Which of the crystals of space group Pmmm has the wanted effective electron mass

Which of 9 crystals of space group Pmmm has an effective electron mass of 0.100 mₑ, within 0.010 mₑ? To find out, we calculate the effective electron mass with PBE in CP2K 2026.2 for one candidate after another. The minimum direct gap of each candidate is known from earlier calculations and is listed below.

```
candidate	minimum direct gap (eV)
CsPbIBr2	2.6
CsPbIF2	3.1
CsPbICl2	2.9
BaMgZrHfO6	2.0
Cs2Ge2I3Br3	0.6
BaCaZrHfO6	3.5
HfSiGe2O8	1.3
TiGeO4	1.2
Hf2SiGeO8	1.4
```

We rely on a trend seen in earlier results for crystals of space group Pmmm. Those with a larger minimum direct gap mostly have a larger effective electron mass.

For the first candidate, HfSiGe2O8, the effective electron mass comes out as 0.278 mₑ.

The value is too high, which points to a smaller minimum direct gap. The next choice, Cs2Ge2I3Br3 at 0.6 eV, yields 0.107 mₑ.

The search therefore ends with this crystal.